This brief records a search for the pressure that brings the lattice parameter b of TiNb4VN6 (Pmm2) to 4.319 Å, to within 0.002 Å, using PBEsol as implemented in Quantum ESPRESSO 7.5. The admissible settings are limited to 0, 4, 8 and 12 GPa.

At 8 GPa, the initial calculation yields 4.285 Å. At this stage the result is too low. It is known that pressure usually shortens the lattice parameters. The search therefore moves to 0 GPa, where the value is 4.318 Å. The target is thereby reached within the tolerance, which ends the search after a total of two runs.